Finding the number of layers that brings WSeS (R3m) to a chosen band gap

To find where the band gap of WSeS (R3m) comes to 0.522 eV, within 0.090 eV, we vary the number of layers and calculate each setting with PBE+D3(BJ) in GPAW 26.7.0. Only the settings 1, 2, 3 and 4 layers are available for calculation.

At 2 layers, the calculation returns 1.064 eV. Too high. To find the direction, we add a run at 3 layers and obtain 0.497 eV. That meets the target of 0.522 eV within the tolerance, so no further runs are needed.